Finding the number of layers at which MoS2 (R3m) reaches a target minimum direct gap

Calculations with LDA in PySCF 2.15.1 are used to determine the number of layers at which the minimum direct gap of MoS2 (R3m) equals 1.502 eV, within a tolerance of 0.020 eV. All structures were first relaxed with PBE+D3(BJ), and the calculations were then performed on them. Each run must use one of the following settings: 1, 2, 3 and 5 layers.

At 2 layers, the calculation yields 1.736 eV. This is too high. Since a single run does not show in which direction to proceed, a second run is made at 3 layers. It gives 1.661 eV. Since the previous step did not go far enough, the search continues at 5 layers, with the result 1.506 eV. The result falls within the tolerance, and the search stops after three runs.